Out of 16 point defects in crystals that contain phosphorus, one with a change in volume per atom of -0.7 % is sought, within 0.1 %. Each candidate is calculated in turn with PET-OMat-S in UPET. The table below gives the distance to the site's neighbours of every candidate, taken from earlier calculations.

```
candidate    crystal structure                                                              defect  mean distance to neighbours (Å)
Na2PS3                    C2/m                                           K-doped, cell of 36 atoms                           3.1011
LaNi2P2                 I4/mmm                                          Co-doped, cell of 25 atoms                           2.2691
AlGaIn2P4                P-4m2                                          Hg-doped, cell of 32 atoms                           2.5565
AlGaIn3P5                  R3m                                                            11.1% Pb                           2.6425
FeNiP                    P-62m                                                            16.7% As                           2.3648
GaTlAsP                   Pmm2                                                            12.5% Si                           2.3749
Al3PN2                    P3m1                                          Zn-doped, cell of 36 atoms                           2.1214
Al4AsP3                     Pm                                                              25% Zn                           2.4157
GaBP2                      R3m                  14.3% Zn, +1.6% biaxial strain in the (0001) plane                           2.3842
Al3GaSb2AsP                 Pm                                          Te-doped, cell of 32 atoms                           2.7575
In6PN5                      Cm                                          Ge-doped, cell of 36 atoms                           2.0424
Ga4Sb3P                  P-43m                                                            16.7% Te                           2.7849
Al3InAs2P2                  Pm  S-doped, +2.4% biaxial strain in the (001) plane, cell of 32 atoms                           2.5763
AlPO4                      I-4                                          Ga-doped, cell of 30 atoms                           1.8369
GaIn4P5                   Imm2                                                              10% Se                           2.7437
Be2SiGeP4                  I-4                                          Sn-doped, cell of 32 atoms                           2.4878
```

Among point defects in crystals that contain phosphorus, a larger distance to the site's neighbours mostly goes with a larger change in volume per atom, according to earlier results. The search uses this as a guide.

For a start, FeNiP with 16.7% As is taken. Its change in volume per atom is 2.5 %.

The value lies above the target, so the next candidate needs a smaller distance to the site's neighbours. Ga-doped AlPO4, with 1.8369 Å, gives -0.7 %.

That matches the target of -0.7 %, so this is the crystal sought. The search stops here.